## Selecting among crystals of space group P6/mmm by c-axis product of resistivity and mean free path

To find which of 15 crystals of space group P6/mmm has a c-axis product of resistivity and mean free path of 3.94 ×10⁻¹⁶ Ω m² within 0.90 ×10⁻¹⁶ Ω m², candidates are calculated singly with PBEsol in the unnamed plane-wave code. The table lists the volume per atom of each candidate from earlier calculations.

| candidate | volume per atom (Å³) |
|---|---|
| NbC2 | 8.76 |
| PdSn | 20.13 |
| LiCu2 | 12.17 |
| ScP2 | 16.14 |
| SrGa2Pt3 | 18.06 |
| In2Ni3Au | 16.33 |
| ScC2 | 8.17 |
| YPt5 | 17.73 |
| LaIr3B2 | 13.63 |
| SrGe2 | 24.89 |
| BaLi5 | 28.10 |
| KAu2 | 27.44 |
| SrAg5 | 20.85 |
| LaGa2 | 23.09 |
| W | 16.08 |

The choice among crystals of space group P6/mmm is guided by earlier results. Within crystals of space group P6/mmm, a larger volume per atom mostly comes with a larger c-axis product of resistivity and mean free path.

YPt5 comes first and gives a c-axis product of resistivity and mean free path of 6.55 ×10⁻¹⁶ Ω m². With the value too high, the next candidate is ScP2, with a smaller volume per atom (16.14 Å³). It yields 13.32 ×10⁻¹⁶ Ω m². The result for ScP2 moved away from the target, against the rule of thumb. So the volume per atom is not all that counts, and the search goes on. With the value too high, the next candidate is LaIr3B2, with a smaller volume per atom (13.63 Å³). It yields 10.76 ×10⁻¹⁶ Ω m². Too high, so the search moves to a smaller volume per atom. NbC2, with 8.76 Å³, gives 4.02 ×10⁻¹⁶ Ω m². The crystal matches the target of 3.94 ×10⁻¹⁶ Ω m². The search ends after four runs.